**Target formation energy: a search through crystals that contain strontium**

The question is which of 9 crystals that contain strontium has a formation energy of -3.2179 eV/atom, within 0.1000 eV/atom. The formation energy is calculated with PBE in GPAW 26.7.0, one candidate at a time.

The mean atomic mass is available for all candidates. The table shows it.

\begin{tabular}{lrr}
\hline
candidate & structure & mean atomic mass (u) \\
\hline
BaSrHf2S6 & P-6m2 & 77.4 \\
SrMgF4 & Cmc2\_1 & 31.3 \\
SrSc2HfO6 & R32 & 45.2 \\
Sr2AgAuBi2 & P-6m2 & 149.7 \\
SrSbBr & Fmmm & 96.4 \\
SrSi2Sn2 & P-3m1 & 76.2 \\
SrMgF4 & P4/mmm & 31.3 \\
BaSrScTaO6 & F-43m & 54.7 \\
Sr3ZnPtO6 & R-3c & 56.3 \\
\hline
\end{tabular}

The choice of candidates relies on earlier results for crystals that contain strontium. There, the formation energy mostly rises with the mean atomic mass. Those with a higher mean atomic mass mostly have a higher formation energy.

Run 1: SrSbBr. Result: -1.1927 eV/atom.

Since the value is too high, SrSc2HfO6 follows. Its mean atomic mass of 45.2 u is lower. The calculation gives -3.1951 eV/atom.

This is the crystal looked for. The search concludes.